## Determination of the biaxial strain in its plane that sets the electron affinity of GeSe (single layer)

For GeSe (single layer), the biaxial strain in its plane is varied until the electron affinity equals 3.406 eV within 0.030 eV. Each run uses r2SCAN in VASP 6.6.1. All calculations start from structures relaxed earlier with PBE. For this search, runs are limited to 0, +1.5, +3 and +6 %.

Run 1 is made at 0 %. Result: 3.360 eV. Because the starting setting lies at the edge of the range and its result is too low, the remaining settings all lie on one side. Of these, +3 % is run next and yields 3.598 eV. The results at 0 % and +3 % bracket the target. The next run, at +1.5 %, gives 3.488 eV. Between 0 % and +1.5 % there is no further setting, and the target of 3.406 eV lies between their two results. Neither result is within the tolerance. The best available result is 3.360 eV for 0 %. A straight line through both results crosses 3.406 eV at about +0.5 %.